The question is at which pressure the change in volume per atom of CoNiRuSi6 (I4mm) reaches −2.41 %, within 0.10 %. It is answered by calculations with PBEsol in VASP 6.6.1. At settings other than 1.5, 3, 4.5 and 6 GPa, no runs could be done.

The calculation at 3 GPa serves as a starting point and gives −1.62 %.

This value is too high. Since a single run does not indicate in which direction to proceed, a second run is made at 1.5 GPa. It gives −0.83 %.

A linear estimate from the last two results places the target near 4.5 GPa. The run is made at 4.5 GPa, the closest available setting, and yields −2.38 %.

With this value the tolerance is met, and the search is complete.